## Strain along [100] under uniaxial stress and the volume per atom of Al5As3P2 (I-4m2)

This section determines the strain along [100] under uniaxial stress at which the volume per atom of Al5As3P2 (I-4m2) reaches 22.100 Å³, within 0.020 Å³. The question is answered by calculations with PBEsol in SIESTA. Calculations can be performed only at the following settings: -2, -1, 0, +1 and +2 %.

At 0 %, the first run produces a value of 22.216 Å³. The result so far is too high. The relation that stretching a crystal usually gives it more volume determines the side on which the search continues, and the calculation at -2 % yields 21.991 Å³. A straight line fitted to the last two values meets the target at approximately -1.0 %. The run at -1 %, the setting closest to this estimate, returns 22.106 Å³. This agrees with the target within the tolerance, so no further calculation is required.